Selecting among crystals that contain gallium by effective hole mass

The task is to find a crystal with an effective hole mass of 0.38 mₑ, within 0.08 mₑ, among 9 crystals that contain gallium. Each candidate is calculated separately with optB86b-vdW in VASP. The minimum direct gap of each candidate has been calculated before. The table that follows reports these results.

| candidate | minimum direct gap (eV) |
|---|---|
| Al3Ga3WO12 (R3) | 3.094 |
| Ga4TeSeS2 (P3m1) | 0.311 |
| GaBPN (P-6m2) | 0.881 |
| GaBSbAs (R3m) | 0.741 |
| AlGa2N3 (I-4m2) | 2.380 |
| Ga3In3WO12 (R3) | 2.279 |
| Y2Sc5GaN8 (C222) | 0.353 |
| GaAlN2 (P3m1) | 2.813 |
| GaInS2 (P-6m2) | 1.004 |

Earlier results for crystals that contain gallium show that those with a larger minimum direct gap mostly have a larger effective hole mass. This trend guides the choice of the next candidate.

A first calculation for GaBPN gives an effective hole mass of 0.25 mₑ. Too low a result points to a crystal with a larger minimum direct gap. The choice is GaInS2, with 1.004 eV. It yields 0.36 mₑ. This meets the target of 0.38 mₑ within the tolerance. The crystal sought has been found after two runs.